The question is which biaxial strain in the (001) plane gives RuSb2 (Pnnm) a mean nearest-neighbour distance of 2.6050 Å, within 0.0050 Å. Runs at several settings with PBEsol in VASP answer it. For reference, the available settings are -2, -1, 0, +1 and +2 %, and no others.

The search starts at 0 %, with a result of 2.6150 Å. The current value is too high. From physics, stretching a crystal usually moves its atoms apart, so the search steps to −2 %. This gives 2.5689 Å. The results at −2 % and 0 % fall on either side of the target. A run at −1 %, in between, gives 2.5917 Å. Between −1 % and 0 %, two adjacent settings, the result passes the target of 2.6050 Å without landing within the tolerance. The nearer one is 0 %, which gives 2.6150 Å. A linear estimate places the target at about −0.4 %.